**Finding the thickness of a film with (100) faces at which GeO2 (rutile) reaches a given minimum direct gap**

Using LDA in VASP, we search for the thickness of a film with (100) faces at which the minimum direct gap of GeO2 (rutile) lies within 0.1 eV of 2.5 eV. The setting cannot be varied freely here, because results can be obtained at 4.4, 6.6, 8.8 and 11 Å and at no other values.

The first run, at 11 Å, gives 2.2 eV.

The value from the first run, made at an extreme setting, is too low. Because no setting lies further out on that side, the search must turn toward the others, and the next run, with 8.8 Å, gives 2.3 eV.

The value moved the right way, though not far enough. A run further on, at 6.6 Å, gives 2.5 eV.

Since this is close enough to the target of 2.5 eV, no further runs are needed.

The table below lists all the runs described above, in the order in which they were made.

| thickness (Å) | minimum direct gap (eV) |
|---|---|
| 11 | 2.2 |
| 8.8 | 2.3 |
| 6.6 | 2.5 |